**Matching a wanted density within crystals that contain carbon**

Candidates come from a set of 13 crystals that contain carbon, and SCAN calculations in VASP 6.6.1 give the density of each in turn until one reaches 14.03 g/cm³, within 0.40 g/cm³. The table below lists the known mean atomic mass for every candidate.

```
candidate          mean atomic mass (u)
Ta6NbC7 (R-3m)                       90
Ta3CN2 (Pmm2)                        97
HfSiC2 (P3m1)                        58
SiSnPbC (Pmn2_1)                     92
MgCO3 (R-3c)                         17
Si2Ge3SnPbC (Pm)                     76
Li6CS (P-6m2)                        11
TaNbCN (P3m1)                        75
TaSiC2 (P6_3mc)                      58
ZrSi4C5 (P3m1)                       26
Si2Ge3Pb2C (Pmm2)                    88
TaNbCN (Pmm2)                        75
NbC (WC type)                        52
```

The search draws on earlier results for crystals that contain carbon, which show that a higher mean atomic mass mostly comes with a higher density.

1. A calculation on Ta6NbC7 opens the search and returns 13.60 g/cm³.
2. Too low, so we turn to SiSnPbC, whose mean atomic mass of 92 u is higher. It gives 7.44 g/cm³.
3. Contrary to the rule of thumb, SiSnPbC lands further from the target, which shows that the mean atomic mass is not the only factor. We continue. Since the value is too low, the next choice is Ta3CN2, with a higher mean atomic mass of 97 u. The calculation returns 14.01 g/cm³.

That identifies the crystal in question, which ends the search after three runs.